The volume per atom of In2SbAs (R3m) as a function of biaxial strain in the (0001) plane: locating the target

We want the biaxial strain in the (0001) plane at which the volume per atom of In2SbAs (R3m) comes to 32.41 Å³, give or take 0.10 Å³, and we are finding it with PBEsol in VASP. Runs are only possible at -2.4, -1.2, 0, +1.2 and +2.4 %.

We started at 0 % and got 31.42 Å³.

Our current value is too low, and stretching a crystal usually gives it more volume. That tells us which side to search, so the next setting was +2.4 %, giving 32.46 Å³.

This meets the target of 32.41 Å³ within the tolerance, and the search is finished.